## A search over pressure for a chosen mean nearest-neighbour distance of Bi2O3 (P-3m1)

The aim was to find the pressure at which the mean nearest-neighbour distance of Bi2O3 (P-3m1) reached 2.3982 Å, within 0.0010 Å. This was done with PBE calculations in VASP. The calculations were restricted to the settings 0, 1.5, 3 and 4.5 GPa, and no other values were accessible.

Starting at 3 GPa, the first result was 2.3888 Å. At this stage the result was too low. It is known that pressure usually brings the atoms closer together, so the search moved to 1.5 GPa. There the value was 2.3979 Å. This was within the tolerance, and the search ended there.